I searched for the thickness of a film with (10-11) faces at which the calculated band gap of CaMg2Sb2 (P-3m1) equals 1.14 eV within 0.01 eV. All runs used rSCAN in VASP. The crystal structures were relaxed beforehand with a different method, r2SCAN. Only a fixed set of settings could be run, namely 7.1, 10.6, 14.2 and 17.7 Å.

The first run, at 10.6 Å, gave 1.24 eV. Too high a value and no indication of direction led to a second run, at 7.1 Å, which yielded 1.37 eV. Moving in that direction increased the distance from the target, so the next setting was 17.7 Å, on the other side. It gave 1.14 eV. With this value inside the tolerance, I ended the search, having made three runs.

The table below collects each of these runs in chronological order.

| thickness (Å) | band gap (eV) |
|---|---|
| 10.6 | 1.24 |
| 7.1 | 1.37 |
| 17.7 | 1.14 |